On the biaxial strain in the plane normal to [111] required for a given energy above the undeformed crystal of Al (fcc)

For Al (fcc), the biaxial strain in the plane normal to [111] is sought at which the energy above the undeformed crystal equals 1.3 meV/atom within a tolerance of 0.3 meV/atom. The calculations are done with r2SCAN in the unnamed code. The settings for which runs can be made are limited to -2.5, -2.08, -1.67, -1.25, -0.83 and -0.42 %. Values between or beyond these cannot be calculated.

The initial calculation at -1.25 % yields 2.6 meV/atom.

It is known that the energy rises as the crystal is deformed further. As the value so far is too high, the next setting lies on the side this indicates, and the run at -0.83 % gives 1.1 meV/atom.

This is within the tolerance, and the search ends here.